Screening of crystals of four elements for a prescribed mean nearest-neighbour distance

Using GPAW and PBEsol, the mean nearest-neighbour distance is calculated for candidates from a set of 13 crystals of four elements, one at a time, until a value within 0.03 Å of 2.63 Å is found. Known values of mean atomic mass for all candidates:

| candidate | mean atomic mass (u) |
|---|---|
| YCuTeO (Pmm2) | 74.01 |
| Mg2NbAlO6 (Fm-3m) | 26.45 |
| PtSi2SnC2 (P3m1) | 65.66 |
| AlInAsP (P3m1) | 61.92 |
| AlAgGe2O6 (R-3) | 37.61 |
| Cu2HgPbS4 (I-42m) | 82.89 |
| ZrHf2CN2 (Pm) | 81.37 |
| HfSi2GeO8 (Pm) | 36.27 |
| Al3In3Sb2N4 (P3m1) | 60.41 |
| YCuSO (Pmm2) | 50.13 |
| MnCd3As2I2 (P3m1) | 99.48 |
| Y6GaInC2 (Fm-3m) | 74.20 |
| Ba2CdGe2O7 (P-42_1m) | 53.69 |

In earlier results for crystals of four elements, crystals with a higher mean atomic mass mostly also had a larger mean nearest-neighbour distance, and this is used to direct the search. Run 1, Al3In3Sb2N4: 2.22 Å. Below target. Selecting a higher mean atomic mass: MnCd3As2I2, mean atomic mass 99.48 u, result 2.61 Å. This crystal is the one sought, and the search ends.